The aim here is to find the pressure at which ZrP (rock salt) attains a mean nearest-neighbour distance of 2.601 Å, to within 0.002 Å. The answer comes from calculations with PBEsol, run in GPAW. Within this study, a crystal can be computed at 0, 2.5, 5 and 7.5 GPa only.

The search begins at 0 GPa, where the result is 2.616 Å. It is well established that pressure usually brings the atoms closer together. As the current result was too high, the setting 5 GPa was the sensible next choice, and it returned 2.588 Å.

A straight line through the last two runs reaches the target at about 2.7 GPa. The nearest available setting is 2.5 GPa, which gives 2.601 Å. This meets the target within the tolerance, and three runs were needed in all.

The following table summarises each of these runs in turn, from the first to the last.

```
pressure (GPa)  mean nearest-neighbour distance (Å)
0                                             2.616
5                                             2.588
2.5                                           2.601
```